The mean nearest-neighbour distance of crystals that contain indium and the search for a wanted value

Which of 10 crystals that contain indium has a mean nearest-neighbour distance of 2.4334 Å, within 0.0200 Å? To answer this, CHGNet 0.3.0 calculations are run in the chgnet package on one candidate after another. The following table gives the mean atomic mass of each candidate, which is known beforehand.

| candidate | structure | mean atomic mass (u) |
|---|---|---|
| InP | rock salt | 72.9 |
| GaInN2 | R3m | 53.1 |
| AlGaIn2As4 | Pmm2 | 78.3 |
| Al2GaIn2As5 | R3m | 72.8 |
| AlInP2 | R3m | 50.9 |
| K2NaInF6 | Fm-3m | 33.0 |
| AlInP2 | Pmc2_1 | 50.9 |
| ScIn3N4 | R3m | 55.7 |
| InP | wurtzite | 72.9 |
| InSb | zinc blende | 118.3 |

Earlier results suggest a useful rule for crystals that contain indium: where the mean atomic mass is higher, the mean nearest-neighbour distance is mostly larger as well. The search followed this rule in choosing candidates.

The search begins with K2NaInF6, for which the calculation gives 2.3148 Å. Since the result lies below the target, the next candidate should have a higher mean atomic mass. This is AlInP2 (R3m), with 50.9 u, and its calculation gives 2.4265 Å. This crystal therefore meets the target of 2.4334 Å, and no further candidates need to be examined.